### Strain along [0001] under uniaxial stress that gives Si3Ge3N8 (R3) the wanted mean nearest-neighbour distance

The goal is a mean nearest-neighbour distance of 1.7588 Å for Si3Ge3N8 (R3), within 0.0005 Å. The setting varied is the strain along [0001] under uniaxial stress. Calculations use PBEsol in VASP. Calculations are restricted to the settings -3.6, -2.4, -1.2 and 0 %.

Run one uses 0 %. It yields 1.7651 Å. The current value is too high. It is known that stretching a crystal usually moves its atoms apart. The search therefore moves to -1.2 %, which gives 1.7624 Å.

Fitting a straight line to the last two runs gives an estimate of -2.8 %. The run is made at -2.4 %, the nearest available setting. The result is 1.7591 Å. This meets the tolerance. The workflow ends the search.